Selection of a crystal by substitution energy from copper-doped crystals

The task was to identify which of 16 copper-doped crystals has a substitution energy of 2.26 eV within 0.08 eV. The substitution energy was computed successively for individual candidates with r2SCAN in the unnamed code.

The distance to the site's neighbours of each candidate, known from earlier calculations, is listed in the following table.

```
candidate   crystal structure                                                                defect  mean distance to neighbours (Å)
Ge3N4                  P6_3/m                                            Cu-doped, cell of 42 atoms                           1.8845
NiPdSi                  P-62m                                            Cu-doped, cell of 27 atoms                           2.5433
Ta                        bcc                                            Cu-doped, cell of 32 atoms                           2.8127
ZrTiSi2Ge2                 C2                                            Cu-doped, cell of 36 atoms                           2.9290
FeNi3              Cu3Au type                                            Cu-doped, cell of 32 atoms                           2.5014
InAg3              Cu3Au type                                            Cu-doped, cell of 32 atoms                           2.9065
Ir3Mo                P6_3/mmc                                            Cu-doped, cell of 24 atoms                           2.7201
MoN                    P6_3mc                                            Cu-doped, cell of 32 atoms                           2.2066
Zn2CdSb2P4              P-42m                                            Cu-doped, cell of 36 atoms                           2.5475
LiMg7                   P-6m2  Cu-doped, +0.5% biaxial strain in the (0001) plane, cell of 24 atoms                           3.0633
CdSe                rock salt                                            Cu-doped, cell of 32 atoms                           2.7155
Al2Au            antifluorite                                            Cu-doped, cell of 48 atoms                           2.4981
ZnAg2SiS4                  Pc                                            Cu-doped, cell of 32 atoms                           2.2931
NbRu3                  P4/mmm   Cu-doped, −1.6% biaxial strain in the (001) plane, cell of 32 atoms                           2.7134
AlPt                    P2_13                                            Cu-doped, cell of 32 atoms                           2.6279
CoPdIr2Si8               Cmmm                                            Cu-doped, cell of 24 atoms                           2.4359
```

Among copper-doped crystals, a larger distance to the site's neighbours has mostly been found together with a lower substitution energy in earlier results, and the selection of candidates was guided accordingly.

1. For Cu-doped FeNi3, the first candidate, the calculation yields 0.47 eV.
2. With the value below the target, the search moved to Cu-doped Ge3N4, a crystal with a smaller distance to the site's neighbours (1.8845 Å), which gives 4.84 eV.
3. A straight line through the two most recent results meets the target at a distance to the site's neighbours near 2.2487 Å. The nearest remaining candidate, Cu-doped MoN with 2.2066 Å, gives 2.30 eV.

As this value matches the target within the tolerance, the search ends with this crystal, after three runs in total.